For MgZn3O4 (P3m1), the aim is an in-plane stress of 3.9 GPa, within 0.3 GPa, and the biaxial strain in the (11-20) plane needed for it is sought through calculations with rigid-ion Morse in LAMMPS 22 Jul 2025. Runs could be performed at -2.4, -1.2, +1.2 and +2.4 % and at no other settings.

A first calculation at -1.2 % gives -1.5 GPa.

Here the value was too low, and more stretching needs more tensile stress. The next setting chosen on that basis was +1.2 %, giving 1.9 GPa.

A straight line through the last two runs reaches the target at about +2.6 %. The nearest available setting is +2.4 %, which gives 4.1 GPa.

With 4.1 GPa at +2.4 %, the search ends after three runs.

All of the runs just described appear in the table below, arranged in the order they were performed.

| strain (%) | in-plane stress (GPa) |
|---|---|
| -1.2 | -1.5 |
| 1.2 | 1.9 |
| 2.4 | 4.1 |